## Locating a wanted minimum direct gap among crystals of three elements

Among 8 crystals of three elements, the search is for a crystal with a minimum direct gap of 4.746 eV, within 0.200 eV, and the candidates are taken one by one and calculated with r2SCAN0 using VASP 6.6.1. Structural relaxation had been performed earlier with HSE06, and the resulting crystal structures were used as they were.

The mean atomic mass of each candidate is already known and is listed in the table below.

| candidate | structure | mean atomic mass (u) |
|---|---|---|
| InCuTe2 | I-42d | 108.4 |
| ScB3N4 | P-43m | 16.7 |
| CdPb5S6 | C2/m | 111.7 |
| AlCuO2 | R-3m | 30.6 |
| AlAgSe2 | I-42d | 73.2 |
| GaAgTe2 | I-42d | 108.2 |
| Mg5CdS6 | C2/m | 35.5 |
| LiTaO3 | R3c | 47.2 |

The choice of candidates is guided by earlier results for crystals of three elements, in which the minimum direct gap is mostly smaller where the mean atomic mass is higher. Starting with CdPb5S6, the calculation gives a minimum direct gap of 2.274 eV. The result is too low, so a candidate with a lower mean atomic mass is needed, and LiTaO3, at 47.2 u, gives 6.432 eV. Drawing a straight line through the two most recent results places the target near a mean atomic mass of 73.4 u, so AlAgSe2, the closest of those left at 73.2 u, is calculated next and yields 3.284 eV. After three runs, the search ends without a match. Taken together with the rule that guided the selection, the results so far place the wanted crystal at a mean atomic mass between 47.2 u and 73.2 u, yet none of the candidates still untried falls within that interval. The closest result obtained was that of AlAgSe2, at 3.284 eV.